Task: find the biaxial strain in the (0001) plane at which CaMn2As2 (P-3m1) has a maximum atomic spin moment of 3.46 μB (tolerance 0.01 μB). Method: PBE, in Quantum ESPRESSO 7.5. Only the settings -2, -1, 0, +1 and +2 % are available for calculation.

First run, at 0 %: 3.51 μB. The result exceeds the target. To find the direction, a second run is made at −1 %, giving 3.46 μB. The result lies within the tolerance around the target 3.46 μB. The search stops after two runs.